## Share of As replaced by P required for a target lattice parameter c in ZnSnAs2 (I-42d)

The aim is the share of As replaced by P at which ZnSnAs2 (I-42d) has a lattice parameter c of 11.75 Å, within 0.02 Å. Runs with PBEsol in GPAW are used to find it. The available settings are limited to 0, 25, 50, 75 and 100 %.

The first run, at 75 %, gives 11.39 Å. The first value falls short of the target. A run at 50 % is needed to show the direction and yields 11.49 Å. Continuing in the same direction, the next run at 25 % gives 11.62 Å. Still short of the target after a step in the right direction, the search moves on to 0 %: 11.74 Å. With 11.74 Å at 0 %, the target of 11.75 Å is met after four runs.

The table below lists all runs described above, in the order in which they were made.

```
share replaced (%)  c (Å)
75                  11.39
50                  11.49
25                  11.62
0                   11.74
```